Target: an effective hole mass of 0.945 mₑ, tolerance 0.060 mₑ, among 13 crystals of three elements. The calculations use PBEsol in SIESTA 5.4.2 and treat one candidate at a time. The table lists the band gap of every candidate, taken from earlier calculations.

| candidate | band gap (eV) |
|---|---|
| PbSO3 (P2_1/m) | 3.22 |
| MgSnN2 (I-42d) | 1.02 |
| MgGeN2 (I-42d) | 2.64 |
| Mg4ZnSe5 (C2/m) | 1.17 |
| NaLi2P (Heusler) | 1.34 |
| In2CdS4 (I-4) | 1.48 |
| YAlO3 (Imma) | 4.29 |
| AuBiS2 (P-6m2) | 0.73 |
| In2BN3 (Cmc2_1) | 1.14 |
| LiAlO2 (R-3m) | 6.17 |
| Al5As3P2 (R3m) | 1.29 |
| MgSiN2 (I-42d) | 3.33 |
| MgZnTe2 (P3m1) | 1.72 |

The choice follows a trend seen in earlier results for crystals of three elements. Those with a larger band gap mostly have a larger effective hole mass.

We start with MgZnTe2. Its effective hole mass comes out as 0.320 mₑ.

The value is too low. Next comes MgGeN2, with a larger band gap of 2.64 eV, and it gives 0.519 mₑ.

The linear estimate from the last two results is a band gap of about 4.61 eV. The nearest remaining candidate is YAlO3, at 4.29 eV, which gives 0.953 mₑ.

This crystal meets the target of 0.945 mₑ. The search ends after three runs.